**Matching a desired density within crystals of space group Pmm2 that contain carbon**

This search goes through 13 crystals of space group Pmm2 that contain carbon to find a density of 5.58 g/cm³ within 0.30 g/cm³. The calculations use PBE in GPAW 26.7.0, one candidate at a time.

The mean atomic mass is available for all candidates and appears in the following table.

```
candidate    mean atomic mass (u)
Hf2Ti2CN3                   63.34
HfGeSnC                     95.46
Cd6B2C3O3                   55.72
TaMoCN                      75.73
TaCrCN                      64.74
Zr2SiC                      55.64
Si5Ge2PbC4                  45.08
BC2N                        12.21
TaWCN                       97.70
Si5Ge2SnC4                  37.70
TaNbCN                      74.97
Ta2Nb2TeC2S                 91.42
NbWCN                       75.69
```

Among crystals of space group Pmm2 that contain carbon, a higher mean atomic mass mostly goes with a higher density. This is known from earlier results. We use it to choose the next candidate. Starting with NbWCN, the result is 11.69 g/cm³. The result is above the target. A lower mean atomic mass is chosen next: Si5Ge2SnC4, with 37.70 u, which gives 4.29 g/cm³. A linear estimate from the last two results places the target near a mean atomic mass of 44.32 u. The closest remaining candidate is Si5Ge2PbC4, at 45.08 u, which gives 5.00 g/cm³. From a straight line through the last two results, the target lies at a mean atomic mass of about 51.11 u. The next candidate is Zr2SiC, with 55.64 u. Its result is 5.52 g/cm³. This value is within the tolerance. The search ends with this crystal, after four runs.